In this part we want to find the biaxial strain in the (100) plane at which the in-plane stress of SnSiO4 (P2) reaches −0.659 GPa, within 0.090 GPa. To answer this we ran calculations with PBE in VASP. The calculations could be done at -1.6, -0.8, +0.8 and +1.6 % only.

At +0.8 %, the result is 0.454 GPa. Since more stretching needs more tensile stress and our value was too high, it made sense to try −1.6 % next. That run gave −0.951 GPa. Following a straight line through the two latest points, the target should be at roughly −1.10 %. At −0.8 %, the closest setting available, we get −0.483 GPa. We could not find a setting that hits −0.659 GPa within the tolerance. It sits between the results of the neighbouring settings −1.6 % and −0.8 %. Of these, −0.8 % comes closest with −0.483 GPa. Drawing a straight line between them suggests the target would be reached at about −1.10 %.